Search for the biaxial strain in the (010) plane that gives Al2InN3 (Cc) a target in-plane stress

The question is at which biaxial strain in the (010) plane the in-plane stress of Al2InN3 (Cc) reaches −5.162 GPa, within 0.500 GPa. Calculations with PET-MAD-S 1.6 in UPET 0.3.1 answer it. Runs are possible only at the following settings: -1.5, -0.75, +0.75 and +1.5 %.

The first setting is +1.5 %. It yields 5.105 GPa. The current value is too high. It is known that more stretching needs more tensile stress. The next setting is chosen on that basis. The run uses −0.75 %. It gives −2.660 GPa. A linear estimate from the last two runs gives about −1.47 %. The closest setting available is −1.5 %. The run there gives −5.349 GPa. This lies within the tolerance. The search ends after three runs.